# Search among crystals of three elements for a given effective electron mass

Among 15 crystals of three elements, one with an effective electron mass of 0.63 mₑ, within 0.02 mₑ, is sought. The effective electron mass is obtained with vdW-DF-cx in SIESTA, one candidate per run. The band gap of each candidate is known from earlier calculations and is listed below.

```
candidate         structure  band gap (eV)
CsPbI3     cubic perovskite            1.3
LaCuO2                 R-3m            2.6
CaMgGe         half-Heusler            0.9
ScInN2                  R3m            1.3
Ga4TeSe3               P3m1            0.5
Al2SbAs               P-4m2            0.8
YAlO3                I4/mcm            3.6
Na5InSe4             P2_1/m            1.5
Zn4Te3Se              P-43m            1.1
MgZnSe2                R-3m            0.6
YInO3                   R32            2.4
CaZnTe2                R-3m            0.5
GeSnO4               Pmn2_1            0.3
BiSbO4                 Cmmm            0.5
ZnAl2S4              spinel            2.5
```

The choice is guided by earlier results for crystals of three elements: a larger effective electron mass is mostly found where the band gap is larger.

For the first candidate, BiSbO4, the effective electron mass comes out as 0.37 mₑ.

The result is too low, so the next candidate has a larger band gap: Na5InSe4, at 1.5 eV. It gives 0.23 mₑ.

Against the trend, Na5InSe4 moves the result away from the target. The search continues, with band gap treated as a guide rather than a rule. Since the value is below the target, a crystal with a larger band gap is chosen next. This is YAlO3 (3.6 eV), which gives 0.63 mₑ.

The result matches the target of 0.63 mₑ within the tolerance, so this crystal is the one sought.